For AgPtRu2 (P3m1), the density should reach 13.599 g/cm³, within 0.050 g/cm³. The task is to find the biaxial strain in the (0001) plane at which this happens. Each run is an r2SCAN calculation in VASP. The set of possible settings is -3, -1.5, 0, +1.5 and +3 %, and no others can be run.

The first calculation is at 0 %. The result is 14.111 g/cm³.

So far the result is too high. Since stretching a crystal usually lowers its density, the next setting should be +1.5 %. The run with +1.5 % gives 13.849 g/cm³.

The last two runs define a straight line. This line reaches the target at roughly +2.9 %. The run at the nearest setting, +3 %, gives 13.601 g/cm³.

This result is within the tolerance of the target. The search ends here.